**A target volume per atom for Zn2CdHgSe4 (Pmm2): search over the share of Zn replaced by Mg**

The task is set for Zn2CdHgSe4 (Pmm2). At which share of Zn replaced by Mg does its volume per atom come to 27.1 Å³, within 0.1 Å³? Calculations with PBE in the unnamed plane-wave code are used to answer this. No settings other than 0, 25, 50, 75 and 100 % can be used for the runs.

A first run at 100 % gives 28.5 Å³. Too high a value was returned by the first run. That run had been made at an extreme setting. For this reason the remaining candidates all lie on one side, and 50 % is taken next. The result is 27.6 Å³. From a linear estimate, the target is expected near 22 %. So 25 % is used, as the closest setting. The result is 27.1 Å³. This lies within the tolerance of the target. The search is finished after three runs.